Find which of 10 films that contain sodium has an electron affinity within 0.10 eV of 3.08 eV. Each candidate is calculated in turn, using r2SCAN in the unnamed code.

Earlier calculations give the band gap of each candidate, listed below.

```
candidate        crystal structure    film  band gap (eV)
NaMgF3(001)                   Pnma  10.7 Å           6.84
NaCoO2(11-20)                 R-3m   7.2 Å           0.41
Na3Bi(110)                   Fm-3m  10.8 Å           0.21
NaCrSe2(11-20)                R-3m   7.4 Å           0.42
Na2LiRh3O6(010)               C2/m  14.1 Å           0.18
Na3Ag2Cl5(010)                Immm   5.5 Å           2.95
Na3VO4(100)                  I-42m   7.5 Å           2.63
K2Na3Cl5(100)               I4/mmm   6.3 Å           4.82
Na3BiO4(100)                 I-42m  10.5 Å           1.30
NaTaO3(11-20)                  R3c   5.5 Å           4.40
```

For films that contain sodium, earlier results show the electron affinity is mostly smaller where the band gap is larger. That points the way.

The first candidate is Na2LiRh3O6(010). Its electron affinity comes out at 3.43 eV. The value is too high. Moving to a larger band gap, Na3BiO4(100) (1.30 eV) gives 4.81 eV. Na3BiO4(100) does not follow the rule of thumb: its result lies further from the target. Other factors besides the band gap matter, and we continue. Since the value exceeds the target, we choose a larger band gap: K2Na3Cl5(100) (4.82 eV), which gives 1.31 eV. From the last two results, a straight line places the target at about 3.04 eV in band gap. We take Na3Ag2Cl5(010) (2.95 eV) and obtain 2.73 eV. A linear estimate from the last two results gives a band gap of roughly 2.49 eV. The closest remaining candidate is Na3VO4(100), at 2.63 eV, which gives 3.13 eV. The result agrees with the target of 3.08 eV within the tolerance, so this is the crystal sought.